**Target minimum direct gap among crystals of two elements**

Sought is a crystal among 11 crystals of two elements whose minimum direct gap is 5.2 eV (within 0.2 eV). Candidates are calculated one after the other with r2SCAN+D4, using VASP. The calculations were done on structures that had previously been relaxed with r2SCAN.

Already available for all candidates is the mean atomic mass, as listed below.

| candidate | structure | mean atomic mass (u) |
|---|---|---|
| KCl | CsCl type | 37.3 |
| CdTe | wurtzite | 120.0 |
| Cs3Bi | Fm-3m | 151.9 |
| MgS2 | R-3m | 29.5 |
| MgTe | wurtzite | 76.0 |
| CsI | rock salt | 129.9 |
| MgH2 | rutile | 8.8 |
| Au2O3 | Fdd2 | 88.4 |
| GaAs | wurtzite | 72.3 |
| SiO2 | I-42d | 20.0 |
| SiC | wurtzite | 20.0 |

For crystals of two elements, earlier results indicate that the minimum direct gap is mostly smaller when the mean atomic mass is higher. This trend was applied when selecting candidates. A first calculation for MgTe yields 3.2 eV. Too low a value is found, so the search moves to a lower mean atomic mass. For MgS2, with 29.5 u, 1.5 eV is obtained. For MgS2, the value moved away from the target, contrary to the rule of thumb. The mean atomic mass is therefore not the only factor, and the search goes on. With the result below the target, MgH2 is calculated next, as its mean atomic mass of 8.8 u is lower. This yields 5.2 eV. With this, the sought crystal is found, and no further candidates were calculated.